Which of 9 gallium-doped crystals has a maximum gap near the Fermi level of 0.536 eV, within 0.080 eV, was determined by calculating the maximum gap near the Fermi level of the candidates one by one with PBE in GPAW. Values of the distance to the site's neighbours are available from earlier calculations for all candidates and are collected in the following table.

| candidate | crystal structure | defect | mean distance to neighbours (Å) |
|---|---|---|---|
| ZnCd2S3 | P3m1 | Ga-doped, cell of 24 atoms | 2.4895 |
| Cd2HgS3 | P3m1 | Ga-doped, cell of 24 atoms | 2.3758 |
| PbTe | rock salt | Ga-doped, cell of 32 atoms | 3.1588 |
| Cs2PbCl6 | Fm-3m | Ga-doped, cell of 36 atoms | 2.3920 |
| LiH | rock salt | Ga-doped, cell of 54 atoms | 2.2503 |
| SiGeS4 | I-4 | Ga-doped, cell of 30 atoms | 2.3147 |
| ZnCd3Se4 | P-43m | Ga-doped, cell of 32 atoms | 2.5267 |
| Si3Ge4 | R3m | Ga-doped, cell of 42 atoms | 2.4463 |
| CdTe | zinc blende | Ga-doped, cell of 32 atoms | 2.8217 |

Among gallium-doped crystals, a larger distance to the site's neighbours has been found in earlier results to go mostly with a smaller maximum gap near the Fermi level, and the selection was guided accordingly. Initially, Ga-doped Si3Ge4 was calculated, and its maximum gap near the Fermi level was found to be 0.341 eV. The result lay below the target. Accordingly, a candidate with a smaller distance to the site's neighbours was selected, namely Ga-doped Cd2HgS3 (2.3758 Å), which gave 0.481 eV. This crystal is therefore the one that was sought, and the search was ended.